This search seeks the share of Ga replaced by Al at which the mean nearest-neighbour distance of Ga2Pt (antifluorite) equals 2.5952 Å within 0.0020 Å, computed with MACE-MPA-0 in MACE. Calculations are available only at 0, 12.5, 50, 75 and 100 %.

At 12.5 %, the result is 2.5913 Å. This is too low, and one run does not show the direction, so a second run follows at 50 %. It gives 2.5824 Å. The step went the wrong way, so 0 %, on the other side, follows. It gives 2.6015 Å. The neighbouring settings 0 % and 12.5 % bracket the target of 2.5952 Å, but neither result is within tolerance. The closest is 12.5 %, with 2.5913 Å. Linear interpolation between the two reaches the target at about 8 %.